Question: which of 11 films with (11-20) faces has an electron affinity of 3.91 eV, within 0.07 eV? The electron affinity is calculated for one candidate at a time with HSEsol in the unnamed plane-wave code. Prior to the calculations, each structure was relaxed with PBEsol. Known values of the band gap, from earlier calculations, are as follows.

```
candidate	crystal structure	film	band gap (eV)
Y3AlN4(11-20)	R-3m	5.0 Å	0.90
Mg2Zn3S5(11-20)	R3m	7.7 Å	3.90
AlInSbAs(11-20)	P3m1	13.0 Å	1.39
Al2TeC(11-20)	R3m	5.4 Å	0.77
Pb5TeSeS3(11-20)	R3m	8.6 Å	1.67
ScZnAlO4(11-20)	R3m	8.0 Å	4.72
Ga2In3As2P3(11-20)	R3m	8.2 Å	1.75
Mg2Zn2CdS5(11-20)	R3m	7.9 Å	3.52
MgZn3O4(11-20)	R3m	8.1 Å	3.17
Lu2Tl5Bi3Te10(11-20)	–	11 Å, Lu at the surface	0.81
CuScO2(11-20)	P6_3/mmc	6.4 Å	3.48
```

Within films with (11-20) faces, the band gap and the electron affinity have tended to move in opposite directions: those with a larger band gap mostly have a smaller electron affinity. This informs the choice.

1. Starting with Pb5TeSeS3(11-20) gives an electron affinity of 3.34 eV.
2. That is too low, so a crystal with a smaller band gap is next: Al2TeC(11-20), with a band gap of 0.77 eV. It gives 4.03 eV.
3. The next choice follows a straight line through the last two results, which reaches the target at a band gap near 0.93 eV. Nearest remaining is Y3AlN4(11-20) (0.90 eV), with 2.48 eV.
4. Next, Lu2Tl5Bi3Te10(11-20), picked for its smaller band gap of 0.81 eV because the last value was too low. It returns 3.95 eV.

Since this crystal fits, the search stops after four runs.